This search goes through 11 films that contain magnesium to find an electron affinity of 4.12 eV within 0.05 eV. The calculations use LDA in CP2K 2026.2, one candidate at a time. Structure relaxation had been done separately with PBEsol. Earlier calculations provide the band gap for every candidate. The following table collects these values.

| candidate | crystal structure | film | band gap (eV) |
|---|---|---|---|
| MgCd2Se3(100) | I-4m2 | 6.4 Å | 1.702 |
| La2MgTiO6(010) | P2_1/c | 8.4 Å | 3.000 |
| Mg4ZnO5(100) | C2/m | 4.3 Å | 0.372 |
| MgGeN2(11-20) | R3m | 9.6 Å | 0.712 |
| Mg4AlSb(11-20) | R-3m | 4.7 Å | 0.389 |
| MgCdSeS(11-20) | R3m | 8.3 Å | 2.020 |
| MgTe(11-20) | wurtzite | 11.4 Å | 2.513 |
| MgSiO3(100) | C2/m | 12.3 Å | 4.478 |
| Mg3ZnO4(11-20) | R-3m | 6.0 Å | 1.290 |
| MgPbO3(11-20) | R3c | 8.1 Å | 0.650 |
| MgO(11-20) | wurtzite | 9.9 Å | 2.873 |

Earlier results for films that contain magnesium show that those with a larger band gap mostly have a smaller electron affinity. This guides the choice among the candidates.

The first calculation, for MgSiO3(100), gives 3.72 eV.

Since the value is too low, La2MgTiO6(010) is taken next for its smaller band gap of 3.000 eV. The result is 3.18 eV.

The value for La2MgTiO6(010) went the wrong way. This shows that the band gap is not the only factor. Since the value is too low, MgCd2Se3(100) is taken next for its smaller band gap of 1.702 eV. The result is 4.13 eV.

This value is within the tolerance. The search ends with this crystal, after three runs.